The goal is a volume per atom of 24.525 Å³ for Sn5Se7S3 (P3m1), give or take 0.060 Å³. The question is what biaxial strain in the (0001) plane gets there. We use rev-vdW-DF2 calculations in VASP 6.6.1 to find out. Runs were possible at a fixed set of settings only. These were -3, -1.5, 0, +1.5 and +3 %.

We start at +3 %. The result is 25.785 Å³. The current value is too high. Here the physics helps, since stretching a crystal usually gives it more volume. The next setting is therefore +1.5 %. It gives 25.575 Å³.

The change helped but fell short. A run further along, at 0 %, gives 25.278 Å³. A straight line through the last two runs hits the target at about -3.8 %. The nearest available setting is -3 %. It gives 24.491 Å³. This is close enough. At -3 %, the value is 24.491 Å³. The search took four runs.